The question here is at which thickness of a hydrogen-capped film with (11-20) faces the ionisation energy of SiC (wurtzite) reaches 5.61 eV, within 0.02 eV. We answer it with LDA calculations in VASP. Before these calculations, all structures had been relaxed with r2SCAN. Runs can be done at 4.6, 6.2, 7.7 and 9.2 Å, but not at any setting in between or beyond.

At 7.7 Å, the first result is 5.28 eV.

The value is below the target, but one run alone cannot tell us which way to move. A second run at 4.6 Å gives 5.62 eV. This result is close enough, so no further runs are needed.